Picking out one of the crystals that contain calcium by its minimum direct gap

The question is which of 14 crystals that contain calcium has a minimum direct gap of 1.2 eV, within 0.2 eV. We calculate the minimum direct gap with PBEsol in Quantum ESPRESSO, one candidate at a time. One thing to keep in mind: the structures were relaxed beforehand with a different method, PBE.

The table gives the mean atomic mass for each candidate, which we have already.

\begin{tabular}{lr}
\hline
candidate & mean atomic mass (u) \\
\hline
CaMgF4 (Cmcm) & 23 \\
Ca4PdO6 (R-3c) & 33 \\
CaAs2H4O8 (P-1) & 21 \\
CaLiLaHf3O9 (P3m1) & 58 \\
CaF2 (fluorite) & 26 \\
CaZnO2 (P-6m2) & 34 \\
Ca3Sc2N4 (C2/c) & 30 \\
CaSc2SnO6 (R3) & 34 \\
CaTiO3 (Amm2) & 27 \\
CaMgAsI (Pmm2) & 67 \\
CaMgF4 (Pmn2\_1) & 23 \\
CaHgPbSe3 (P-6) & 114 \\
CaSc2HfO6 (R3) & 40 \\
CaSc2CO2 (I4/mmm) & 29 \\
\hline
\end{tabular}

We can lean on what is known for crystals that contain calcium. There, those with a higher mean atomic mass have mostly shown a smaller minimum direct gap, and this guides the choice.

We start with CaSc2SnO6, and its minimum direct gap comes out at 3.5 eV.

The result is above the target, so we pick a crystal with a higher mean atomic mass, namely CaMgAsI at 67 u, and get 1.3 eV.

Since the result is within the tolerance of the target value, this is the crystal we wanted.